## Crystals that contain lead with a chosen Fermi velocity

Which of these 14 crystals that contain lead has a Fermi velocity of 9.052 ×10⁵ m/s, within 0.300 ×10⁵ m/s? The Fermi velocity is calculated with SCAN in VASP, one candidate at a time.

The table below lists the mean nearest-neighbour distance of each candidate, taken from earlier calculations.

| candidate | mean nearest-neighbour distance (Å) |
|---|---|
| PbSe (CsCl type) | 3.24 |
| SiPb (I-4m2) | 2.87 |
| GeSn2Pb (P3m1) | 2.76 |
| SiPbSb2 (R3m) | 2.74 |
| InPb (R-3m) | 3.43 |
| Li2AgPb (F-43m) | 2.87 |
| GaPb (CsCl type) | 3.19 |
| GaPb (I-4m2) | 2.92 |
| SiPbBi2 (R3m) | 2.85 |
| GeSnPb2 (P-4m2) | 2.80 |
| Li2CdPb (P-6m2) | 2.69 |
| PbC3 (P-4m2) | 1.85 |
| Li2MgPb (Heusler) | 2.92 |
| TlPb (R-3m) | 3.48 |

The choice here is guided by earlier results for crystals that contain lead, where a larger mean nearest-neighbour distance has mostly come with a higher Fermi velocity.

The first candidate is PbC3, and its Fermi velocity comes out as 7.440 ×10⁵ m/s.

The value falls short, so the search turns to Li2CdPb, whose mean nearest-neighbour distance is larger at 2.69 Å. Its result is 9.080 ×10⁵ m/s.

That is close enough to 9.052 ×10⁵ m/s, which makes this the crystal the search was after.